**Search over pressure for a specified lattice parameter a of Al2Ga2AsP3 (Pm)**

The question is at which pressure the lattice parameter a of Al2Ga2AsP3 (Pm) reaches 6.4985 Å, within 0.0030 Å. Calculations with GFN1-xTB in tblite are used to answer it. It should be recorded that runs were possible at 0, 0.5, 1, 1.5 and 2 GPa and at no other settings.

A first calculation was made at 0 GPa. It gave 6.5141 Å. The present result is too high, and because pressure usually shortens the lattice parameters, the appropriate side of the range is clear. The next run, at 1 GPa, returned 6.4822 Å.

According to a linear estimate based on the last two runs, the target lies at about 0.49 GPa. The nearest possible setting is 0.5 GPa, and it gave 6.4977 Å. The result agrees with the target of 6.4985 Å within the tolerance, so no further runs are needed. The search took three runs.